### The biaxial strain in the (0001) plane at which Co7NiSi8 (R3) reaches the wanted in-plane stress

For Co7NiSi8 (R3), we want an in-plane stress of 6.53 GPa (within 0.70 GPa) and ask which biaxial strain in the (0001) plane gives it. Calculations with PBEsol in VASP were used to find out. Only the settings -1.5, -0.75, +0.75 and +1.5 % were possible for the runs.

The run at +0.75 % comes out at 3.26 GPa. Our current value is too low. From physics we expect that more stretching needs more tensile stress. Following that, we chose +1.5 %, and it gave 6.35 GPa. This is close enough to 6.53 GPa, and we are done after two runs.